Finding the biaxial strain in the (0001) plane at which AlGaAsN (P3m1) reaches a target density

The task is to bring the density of AlGaAsN (P3m1) to 4.75 g/cm³, within 0.01 g/cm³, by changing the biaxial strain in the (0001) plane. Each run is a PBEsol calculation in VASP. The available settings are -1.6, -0.8, 0, +0.8 and +1.6 %. Runs at any other setting are not possible.

At 0 %, the first run gives 4.80 g/cm³. From physics we know that stretching a crystal usually lowers its density. The current value is too high, so we move to +1.6 %. The result is 4.69 g/cm³. Fit a straight line to the last two points. It predicts the target at about +0.73 %. So we try +0.8 %, which gives 4.75 g/cm³. That is close enough. +0.8 % gives 4.75 g/cm³, which matches the target of 4.75 g/cm³.